Which of 13 molybdenum-doped crystals has a maximum gap near the Fermi level of 2.50 eV within 0.10 eV? To answer this, candidates were calculated one after another using PBEsol as implemented in the unnamed plane-wave code. The table below gives the distance to the site's neighbours of each candidate, taken from earlier calculations.

```
candidate  crystal structure                                                               defect  mean distance to neighbours (Å)
ZnO                 wurtzite                                           Mo-doped, cell of 36 atoms                             1.96
Ba4Ta2O9              P6_3/m                                           Mo-doped, cell of 30 atoms                             1.86
Na3VO4                 I-42m  Mo-doped, +2.4% biaxial strain in the (001) plane, cell of 32 atoms                             1.82
Ta3NbN4O4                 Cm                                           Mo-doped, cell of 48 atoms                             2.02
NbGaO4                  P2/c                                           Mo-doped, cell of 48 atoms                             1.97
ZrVF6                  Fm-3m                                           Mo-doped, cell of 32 atoms                             2.05
ZnTe             zinc blende                                           Mo-doped, cell of 32 atoms                             2.61
KLi4NbO5                 P-1                                           Mo-doped, cell of 44 atoms                             1.93
KNbO3                   P4mm                                           Mo-doped, cell of 30 atoms                             1.94
TaNbN2                    Cm                                           Mo-doped, cell of 32 atoms                             2.21
ZnWO4                   P2/c                                           Mo-doped, cell of 24 atoms                             1.94
LaYTa2O8                  C2                                           Mo-doped, cell of 48 atoms                             1.87
SrTiO3                I4/mcm                                           Mo-doped, cell of 40 atoms                             2.67
```

Earlier results for molybdenum-doped crystals show that those with a larger distance to the site's neighbours mostly have a smaller maximum gap near the Fermi level, and this trend was used to guide the choice of candidates.

The calculation for Mo-doped ZrVF6, the first candidate, gives 0.40 eV. As the result falls short of the target, we turned to Mo-doped Na3VO4, whose distance to the site's neighbours is smaller (1.82 Å). The calculated value is 3.28 eV. A linear estimate from the two most recent results places the target near a distance to the site's neighbours of 1.88 Å. The nearest remaining candidate is Mo-doped LaYTa2O8, with 1.87 Å, which yields 2.65 eV. Being above the target, this result points to a larger distance to the site's neighbours. Mo-doped KLi4NbO5, with 1.93 Å, was therefore calculated next and gives 2.76 eV. For Mo-doped KLi4NbO5, the value departs from the target instead of approaching it. The distance to the site's neighbours alone therefore does not account for the trend. Since the result is too high, a candidate with a larger distance to the site's neighbours was selected, namely Mo-doped Ta3NbN4O4 (2.02 Å), which gives 1.44 eV. The result is under the target, so we moved to Mo-doped ZnWO4, a crystal with a smaller distance to the site's neighbours (1.94 Å). Its value is 2.57 eV. This crystal is therefore the one sought, and the search ends here.